We want to find the biaxial strain in the (0001) plane at which NaLiS2 (P6_3/mmc) has a mean nearest-neighbour distance of 2.4588 Å, give or take 0.0010 Å. To do so, we run calculations with PBE in GPAW 26.7.0. Only the following settings can be computed: 0, +0.75, +1.5 and +2.25 %.

A first calculation at 0 % yields 2.4510 Å. It is known that stretching a crystal usually moves its atoms apart. Because the result obtained so far is too low, the next run uses +1.5 %, and it yields 2.4655 Å. The last two points, joined by a straight line, suggest about +0.81 %. So the next run is at +0.75 %, the nearest setting, with a result of 2.4582 Å. The value now falls within the accepted range around the target, so the search is complete after three runs.

A summary of all these runs, in the order in which they were made, is given in the table.

```
strain (%),mean nearest-neighbour distance (Å)
0,2.4510
1.5,2.4655
0.75,2.4582
```